## Search over pressure for a target density in TaNbV2Si4 (Pmmm)

We look for the pressure that gives TaNbV2Si4 (Pmmm) a density of 7.000 g/cm³, to within 0.020 g/cm³, using PET-OMat-S in UPET. We can run the calculations only at 0, 4, 8 and 12 GPa.

We begin with 12 GPa, which yields 7.465 g/cm³. The current value is too high. Because pressure raises the density, the search continues with 8 GPa and gets 7.318 g/cm³. Drawing a straight line through the last two points puts the target near -0.7 GPa. At 0 GPa, the nearest option, we obtain 6.989 g/cm³. Target reached: 0 GPa gives 6.989 g/cm³. Total: three runs.

Here are the runs from this entry, in the order they ran.

\begin{tabular}{lr}
\hline
pressure (GPa) & density (g/cm³) \\
\hline
12 & 7.465 \\
8 & 7.318 \\
0 & 6.989 \\
\hline
\end{tabular}